A Young's modulus of 53.60 GPa, within 8.00 GPa, is sought among 8 crystals that contain tin. For this purpose, the candidates are calculated individually with SevenNet 0.13.0 at the SevenNet-0 level.

Earlier calculations provide the volume per atom of every candidate, as summarised in the table below.

```
candidate	volume per atom (Å³)
PbSnS2 (P4/mmm)	25.961
ZrHf2Si4SnO16 (P-4m2)	11.098
Zr2SiSnO8 (Pmmm)	11.832
MnSn3Te4 (Pm-3m)	31.130
BaRu2SnO6 (Imm2)	13.271
Zr2HfNi3Sn3 (Imm2)	19.340
Si3SnO8 (Imm2)	9.131
ZnSn3Te4 (Pm-3m)	30.476
```

Candidates were chosen with reference to earlier results for crystals that contain tin, which show that a larger volume per atom mostly goes with a lower Young's modulus.

The calculation for MnSn3Te4, chosen as the first candidate, gives 37.76 GPa. This result is too low, so a crystal with a smaller volume per atom is taken next: ZnSn3Te4, with a volume per atom of 30.476 Å³. It gives 42.18 GPa. As the value falls short of the target, a candidate with a smaller volume per atom is chosen, namely PbSnS2 (25.961 Å³), which yields 56.35 GPa. This crystal is thus the one sought, and no further candidates were calculated. In total, three runs were made.